Finding the biaxial strain in the (001) plane that gives SnSb (rock salt) a target Fermi velocity

At which biaxial strain in the (001) plane does the Fermi velocity of SnSb (rock salt) reach 13.2 ×10⁵ m/s, within 0.1 ×10⁵ m/s? You answer this with PBEsol calculations in VASP 6.6.1. For this task, you pick your runs from 0, +0.8, +1.6 and +2.4 % and from nothing else.

Run one uses 0 % and returns 13.6 ×10⁵ m/s.

The first value is too high, and the setting behind it already lies at the edge of the range. The remaining candidates all lie on one side, and +1.6 % comes next. It yields 13.2 ×10⁵ m/s.

This lies within the tolerance, so the search stops.